## Search among crystals that contain hafnium for a crystal with a given phonon-limited resistivity at 300 K

Which of 11 crystals that contain hafnium has a phonon-limited resistivity at 300 K of 12.5 μΩ cm, within 2.0 μΩ cm? I calculate the phonon-limited resistivity at 300 K candidate by candidate with PBEsol in the unnamed plane-wave code. Known values of the Drude plasma energy, from earlier calculations, for each candidate:

| candidate | structure | Drude plasma energy (eV) |
|---|---|---|
| HfTaC2 | R-3m | 6.27 |
| ZrHfTa2Si2 | Fmm2 | 4.00 |
| ZrHfTiN3 | I4mm | 7.01 |
| Hf2PC | P-3m1 | 3.67 |
| HfTiCN | R3m | 6.19 |
| HfNiRuSi2 | I-4m2 | 4.66 |
| HfMoSi | Fmmm | 3.67 |
| HfV2C3 | P-3m1 | 3.83 |
| HfTiN2 | R-3m | 7.28 |
| ZrHf2CN2 | P-3m1 | 7.31 |
| Hf2TaC2N | P3m1 | 5.54 |

Among crystals that contain hafnium, a higher Drude plasma energy has mostly gone with a lower phonon-limited resistivity at 300 K in earlier results. I let this guide my choice.

1. I start with HfMoSi. Its phonon-limited resistivity at 300 K comes out as 49.0 μΩ cm.
2. The value is above the target. I move to HfTiCN, whose Drude plasma energy is higher (6.19 eV), and obtain 13.2 μΩ cm.

That matches the target of 12.5 μΩ cm within the tolerance, and I stop after two runs.